The aim is to find which of 10 crystals of space group Amm2 that contain bromine has a band gap of 1.98 eV, within 0.09 eV. The band gap is calculated for one candidate at a time with PBEsol in GPAW. The formation energy of each candidate is known from earlier calculations and is listed below.

| candidate | formation energy (eV/atom) |
|---|---|
| Cs2PdBr3Cl | −1.3746 |
| K2PtI3Br | −1.1015 |
| Rb2CaSnBrCl5 | −1.8298 |
| CsPbBr3 | −1.4256 |
| In2IBr | −0.6488 |
| Cs2Ag4BrCl5 | −0.9683 |
| CsKPb2Br6 | −1.3883 |
| Ag2BrF | −0.5529 |
| CsPbIBr2 | −1.3276 |
| Ba2Fe4P3Br3 | −0.6480 |

The candidates are crystals of space group Amm2 that contain bromine. For such crystals of space group Amm2 that contain bromine, earlier results link a higher formation energy with a smaller band gap in most cases. The choice relies on this link.

1. The first calculation, for K2PtI3Br, yields a band gap of 1.06 eV.
2. To bring the value up, CsPbBr3 is calculated next, with a lower formation energy of −1.4256 eV/atom. It yields 1.58 eV.
3. Since the value is below the target, a crystal with a lower formation energy is chosen next. This is Rb2CaSnBrCl5 (−1.8298 eV/atom), which gives 2.42 eV.

The search ends without a match. Judging from the results so far and the rule guiding the search, the wanted crystal should have a formation energy between −1.8298 eV/atom and −1.4256 eV/atom, but none of the remaining candidates falls in that range. The closest result was that of CsPbBr3, at 1.58 eV.